## The c-axis product of resistivity and mean free path of TiCd (P4/nmm) as a function of biaxial strain in the (001) plane

We searched for the biaxial strain in the (001) plane that brought the c-axis product of resistivity and mean free path of TiCd (P4/nmm) to 19.528 ×10⁻¹⁶ Ω m², to within 0.200 ×10⁻¹⁶ Ω m², using PBEsol calculations in VASP. Only a fixed set of settings was available for the simulations: 0, +1, +2 and +3 %.

The first run, at 0 %, gave 19.902 ×10⁻¹⁶ Ω m². The first run had used the setting at one end of the range, and its value came out too high. That left only settings on one side, so the next run used +1 %, which gave 19.422 ×10⁻¹⁶ Ω m². This matched 19.528 ×10⁻¹⁶ Ω m² closely enough, and the search was complete.